### A target electron affinity among films with (10-11) faces

Which of these 13 films with (10-11) faces has an electron affinity of 3.84 eV, within 0.10 eV? We calculate the electron affinity one candidate at a time with PBEsol in the unnamed plane-wave code. Earlier calculations provide the band gap for every candidate, listed in the following table.

```
candidate           crystal structure                     film  band gap (eV)
Si(10-11)                    P6_3/mmc         10.3 Å, H-capped            0.7
GaInO3(10-11)                     R-3                    8.6 Å            1.2
In2O3(10-11)                     R-3c                    9.1 Å            1.0
BaCd2As2(10-11)                 P-3m1                    6.9 Å            0.6
Mg3P2(10-11)                    P-3m1                   12.5 Å            1.4
Zr2Ge4SeO11(10-11)                  –  12 Å, Se at the surface            2.3
SrMg2As2(10-11)                 P-3m1                   16.9 Å            1.3
CaSnO3(10-11)                     R-3                    4.5 Å            2.5
CoAs2O6(10-11)                  P-31m                   12.1 Å            0.3
SrTa2O6(10-11)                  P-31m                   10.4 Å            4.3
C(10-11)                          R-3          4.0 Å, H-capped            3.5
ZnGeO3(10-11)                     R-3                   12.4 Å            1.7
GeO2(10-11)                    P3_121                    3.4 Å            0.9
```

We can use what is known for films with (10-11) faces. In earlier results, those with a larger band gap mostly had a smaller electron affinity, so that is how we pick.

First up is Mg3P2(10-11), which gives 4.20 eV.

Too high. We move to a larger band gap and take ZnGeO3(10-11), with 1.7 eV, which gives 5.41 eV.

ZnGeO3(10-11) went the wrong way despite its band gap. So band gap alone does not decide it, and the search goes on. Since that is too high, we choose CaSnO3(10-11), with a larger band gap of 2.5 eV, and obtain 2.26 eV.

The linear estimate from the last two results is a band gap of about 2.1 eV. Of those left, Zr2Ge4SeO11(10-11) is nearest at 2.3 eV: 3.85 eV.

That is close enough to 3.84 eV. This crystal is the answer, and the search took four runs.